### Search over biaxial strain in the (001) plane for a target volume per atom in In2O3 (Ia-3)

Below, the biaxial strain in the (001) plane is varied for In2O3 (Ia-3) until its volume per atom lies within 0.030 Å³ of 13.830 Å³. The calculations were done in MACE with MACE-MPA-0. Keep in mind that runs exist for -2.4, -1.2, 0, +1.2 and +2.4 % only.

The search begins with a run at 0 %. The result is 13.654 Å³.

At this point the result is too low. It is known that stretching a crystal usually gives it more volume. The search therefore continues with +1.2 %, and the value becomes 13.822 Å³. This meets the target within the tolerance. In total the search took two runs.